Calculations with PBEsol in VASP 6.6.1 are carried out on 13 crystals of space group P3m1, one at a time, to find one with a longitudinal speed of sound of 3.01 km/s, within 0.20 km/s. Each candidate is listed below together with its mean atomic mass, which is already known.

```
candidate,mean atomic mass (u)
Cd2TeSe,107.8
InSiCN,42.2
Mg2ZnCdTe4,92.1
Al4As3P,45.5
CdSnPbSe3,112.5
AlBPN,20.7
MgHg2Te2S,118.8
CaAlSiH,24.0
Mg2SeS,39.9
InBSbP,69.6
Al2CS,24.5
MgHgTeSe,107.9
SrAlGeH,47.1
```

In earlier results for crystals of space group P3m1, those with a higher mean atomic mass have mostly shown a lower longitudinal speed of sound. The search makes use of this relation when selecting candidates.

The first candidate is SrAlGeH, whose longitudinal speed of sound comes out as 5.11 km/s. As the result is too high, a candidate with a higher mean atomic mass is taken next. For Mg2ZnCdTe4 (92.1 u), the calculation gives 3.50 km/s. Fitting a straight line to the last two points gives a mean atomic mass of roughly 105.8 u for the target. Among the candidates left, Cd2TeSe, with 107.8 u, is closest. Its result is 3.35 km/s. The value lies above the target. The search therefore moves to CdSnPbSe3, whose mean atomic mass of 112.5 u is higher, and obtains 3.56 km/s. Against the expected trend, CdSnPbSe3 lies further from the target than before. The mean atomic mass evidently does not determine the result alone, and the search proceeds. Being above the target, this result points to a crystal with a higher mean atomic mass. MgHg2Te2S, whose mean atomic mass is 118.8 u, gives 3.08 km/s. The value agrees with the target of 3.01 km/s within the tolerance, so this crystal is the one being looked for.